Search among 9 films with (010) faces that contain platinum for a surface energy of 2.37 J/m², tolerance 0.02 J/m². Method: EAM in LAMMPS, one candidate per run.

The table lists the mean nearest-neighbour distance for each candidate, from earlier calculations.

<table>
<tr><th>candidate</th><th>crystal structure</th><th>film</th><th>mean nearest-neighbour distance (Å)</th></tr>
<tr><td>NiCu2Pt(010)</td><td>C2/m</td><td>5.3 Å</td><td>2.4894</td></tr>
<tr><td>TiAl2CoPt2(010)</td><td>Amm2</td><td>5.8 Å</td><td>2.6517</td></tr>
<tr><td>Pt2Mo(010)</td><td>Immm</td><td>7.9 Å</td><td>2.7064</td></tr>
<tr><td>Fe3NiPdPt(010)</td><td>Amm2</td><td>3.7 Å</td><td>2.5347</td></tr>
<tr><td>CoCu5Pt(010)</td><td>Cm</td><td>3.9 Å</td><td>2.4917</td></tr>
<tr><td>Fe3CoNiPt(010)</td><td>Amm2</td><td>3.7 Å</td><td>2.5001</td></tr>
<tr><td>Al2CoPt2(010)</td><td>Imm2</td><td>5.6 Å</td><td>2.6194</td></tr>
<tr><td>AgAu2Pt3(010)</td><td>Amm2</td><td>6.9 Å</td><td>2.6496</td></tr>
<tr><td>Pd3Pt2(010)</td><td>Immm</td><td>7.9 Å</td><td>2.6982</td></tr>
</table>

In earlier results for films with (010) faces that contain platinum, mean nearest-neighbour distance and surface energy mostly move in opposite directions. A larger mean nearest-neighbour distance points to a lower surface energy. The next candidate is picked on that basis. Al2CoPt2(010) is calculated first and gives 1.76 J/m². Too low. We choose NiCu2Pt(010), with a smaller mean nearest-neighbour distance of 2.4894 Å. It gives 2.36 J/m². This is the crystal that was looked for. The search ends after two runs.